Search among 14 crystals of space group F-43m for a band gap of 3.11 eV, tolerance 0.10 eV. Method: LDA in the unnamed plane-wave code, one candidate per run. From earlier calculations, the formation energy of every candidate is known. It is listed below.

| candidate | formation energy (eV/atom) |
|---|---|
| MgZnAl4O8 | −3.172 |
| LaHfAlPbO6 | −3.191 |
| TiNi5 | −0.261 |
| Ga2AsP | −0.358 |
| MgZnIn4O8 | −1.978 |
| LaAlSnPbO6 | −2.626 |
| Si7SnC8 | −0.082 |
| HfNi5 | −0.369 |
| MnCoRhGe | −0.230 |
| LaZrAlPbO6 | −3.163 |
| ZrNi5 | −0.356 |
| LaNbAlPbO6 | −2.913 |
| LaTiAlPbO6 | −3.150 |
| Si7Ge8Sn | 0.038 |

The choice follows a trend seen in earlier results. For crystals of space group F-43m, those with a higher formation energy mostly have a smaller band gap.

Start: TiNi5, with a band gap of 0.00 eV. Too low. Next is a crystal with a lower formation energy: LaZrAlPbO6, at −3.163 eV/atom. It gives 3.05 eV. This crystal fits the target 3.11 eV. The search ends here, after two runs.